The question here is which strain along [001] under uniaxial stress gives Si2C3 (I-4m2) a transverse strain of 0.643 %, within 0.060 %. It is answered by a series of LDA calculations in CP2K. Calculations are available only at the settings -2.4, -1.2, +1.2 and +2.4 %.

The first run, at -1.2 %, gives 0.295 %.

It is established that a crystal that is stretched in one direction usually shrinks across it. Since the value so far is too low, the search moved to -2.4 %, where the calculation gave 0.613 %. This meets the target of 0.643 % within the tolerance, and the search concludes after two runs.